The question is which biaxial strain in the (001) plane gives Na2ZnSiO4 (Pc) a density of 3.28 g/cm³, within a tolerance of 0.01 g/cm³. Each step is a calculation with PBE, carried out in VASP. Runs are available at -2.4, -1.2, 0, +1.2 and +2.4 % and at no other settings.

To begin with, a run at 0 % gives 3.24 g/cm³. It is known that stretching a crystal usually lowers its density. Since the value found so far is too low, the search shifts accordingly to -1.2 %, where the result is 3.27 g/cm³. This result is close enough to the target of 3.28 g/cm³, and the search stops.